Among 9 crystals that contain germanium, we seek one whose volume per atom is 15.578 Å³, to within 0.200 Å³. Each candidate is calculated in turn with LDA, using CP2K. We have at our disposal the mean atomic mass of each candidate, listed in the table below.

| candidate | structure | mean atomic mass (u) |
|---|---|---|
| Ti5GeSnC5 | Cm | 40.89 |
| GeSn | I-4m2 | 95.67 |
| Ge5Pb | P2_1 | 95.06 |
| SiGe2C | P-4m2 | 46.34 |
| Si7Ge4Sn | Cm | 50.49 |
| Si4Ge3C | Amm2 | 42.78 |
| ZrGeSb | P4/nmm | 95.20 |
| Ge3P4 | P31c | 48.83 |
| ZnGeP2 | I-42d | 49.99 |

Among crystals that contain germanium, a higher mean atomic mass has mostly gone together with a larger volume per atom in earlier results. We use this tendency to choose among the candidates.

1. For ZnGeP2, the first candidate, the volume per atom is found to be 19.179 Å³.
2. The result exceeds the target. We therefore turn to Ti5GeSnC5, whose mean atomic mass is lower at 40.89 u, and obtain 11.296 Å³.
3. From a linear estimate based on the last two results, the target should lie at a mean atomic mass of about 45.83 u. The nearest candidate left is SiGe2C (46.34 u), which gives 15.697 Å³.

This meets the requirement, and the search is complete after three runs.